# AlBN2 (R3m): finding the right biaxial strain in the (0001) plane for a target density

This search looks for the biaxial strain in the (0001) plane that brings the density of AlBN2 (R3m) to 3.445 g/cm³ (tolerance 0.010 g/cm³). Calculations use r2SCAN in VASP 6.6.1. The available settings are limited to -2, -1, 0, +1 and +2 %, and the answer must be sought among these.

We started at -1 % and got 3.389 g/cm³. With the value too low and knowing that stretching a crystal usually lowers its density, we step over to -2 %. That run gives 3.449 g/cm³. That is within the tolerance, so the search stops here after two runs. Between the runs, interpolation gives about -1.93 % for exactly 3.445 g/cm³.